Which of 17 crystals with the zinc-blende structure has a maximum zone-centre phonon frequency without LO shift of 321.8 cm⁻¹, within 20.0 cm⁻¹? The maximum zone-centre phonon frequency without LO shift is calculated for one candidate at a time with r2SCAN in the unnamed code.

The table lists the bulk modulus of each candidate, taken from earlier calculations.

```
candidate  bulk modulus (GPa)
GaAs                       72
AlAs                       76
MgTe                       37
SiGe                       84
CuO                       159
AlN                       210
ScN                       150
HgSe                       50
AlP                        91
CuS                        93
CdTe                       40
AlSb                       56
GeC                       190
CuSe                       78
GaSb                       53
MgO                       126
HgTe                       40
```

Earlier data on crystals with the zinc-blende structure link the bulk modulus to the maximum zone-centre phonon frequency without LO shift. A higher bulk modulus there mostly means a higher maximum zone-centre phonon frequency without LO shift. This directs the search.

First candidate: MgO, with a maximum zone-centre phonon frequency without LO shift of 508.9 cm⁻¹.

Too high. AlAs is chosen next for its lower bulk modulus of 76 GPa. The result is 357.7 cm⁻¹.

Above the target. The search turns to AlSb, whose bulk modulus is 56 GPa, a lower value. Its result is 314.1 cm⁻¹.

That is close enough to 321.8 cm⁻¹. This crystal is the one looked for.